### Screening crystals of space group Fm-3m that contain iron by Debye temperature

Which of 9 crystals of space group Fm-3m that contain iron has a Debye temperature of 225.93 K, within 9.00 K? The Debye temperature is calculated with EAM in LAMMPS 22 Jul 2025 for one candidate at a time.

Values of the mean nearest-neighbour distance for all candidates are available from earlier calculations and appear below.

| candidate | mean nearest-neighbour distance (Å) |
|---|---|
| FeNi7 | 2.4945 |
| FeNi6Pt | 2.5015 |
| Ta3Fe | 2.7365 |
| Fe7Cu | 2.5654 |
| FeMo3 | 2.6708 |
| FeAu7 | 2.8408 |
| FeW3 | 2.6838 |
| Fe3W | 2.5161 |
| TaFe3 | 2.5037 |

For crystals of space group Fm-3m that contain iron, earlier results indicate that the Debye temperature is mostly lower where the mean nearest-neighbour distance is larger. The search uses this as a guide.

1. First comes TaFe3, with a Debye temperature of 355.84 K.
2. Next, because the value is too high, comes FeW3, whose mean nearest-neighbour distance of 2.6838 Å is larger. Its result is 367.57 K.
3. Against expectation, FeW3 led away from the target, so factors besides the mean nearest-neighbour distance matter. The search continues nonetheless. Since the result is too high, the next candidate has a larger mean nearest-neighbour distance. This is FeAu7, at 2.8408 Å, and it gives 193.64 K.
4. Next, because the value is too low, comes Ta3Fe, whose mean nearest-neighbour distance of 2.7365 Å is smaller. Its result is 225.74 K.

The crystal thus meets the target within the tolerance, and the search ended.